A search by ionisation energy among films with (100) faces

The task is to find, among 12 films with (100) faces, one with an ionisation energy of 7.008 eV, within 0.100 eV. Candidates are calculated one by one with HSE06@PBE in GPAW. The atomic positions and cells were relaxed with r2SCAN before this step.

Earlier calculations give the band gap of each candidate:

```
candidate        crystal structure    film  band gap (eV)
ZrHf3O8(100)                  Cmmm  10.3 Å           4.59
NaLuSeS(100)                I4_1md  11.2 Å           3.29
Zn3TeSeS(100)                 Imm2   4.0 Å           2.82
Ga5P4N(100)                   Imm2   7.4 Å           2.35
CaLi2SiO4(100)               I-42m   5.0 Å           5.20
GeSnO4(100)                  I-4m2   5.9 Å           2.96
SrHBr(100)                  P4/nmm  12.5 Å           4.73
AlGa2Sb2As(100)               Imm2   4.3 Å           1.42
AlInAsP(100)                Pmn2_1  10.2 Å           1.74
AlInAs2(100)                Pmn2_1   6.2 Å           1.18
LaTaSiGeO8(100)              I-4m2  10.4 Å           4.43
MgZn4S5(100)                  Imm2   3.8 Å           4.14
```

Earlier results for films with (100) faces show a trend. Those with a larger band gap mostly have a higher ionisation energy. This guides the choice.

The first candidate is ZrHf3O8(100). Its ionisation energy comes out at 8.158 eV. The result is above the target. So the next pick is NaLuSeS(100), with a smaller band gap of 3.29 eV. It gives 5.752 eV. A straight line through the last two results puts the target at a band gap of about 3.97 eV. Of the candidates left, MgZn4S5(100) comes nearest, at 4.14 eV. It gives 7.064 eV. This is the crystal that was sought.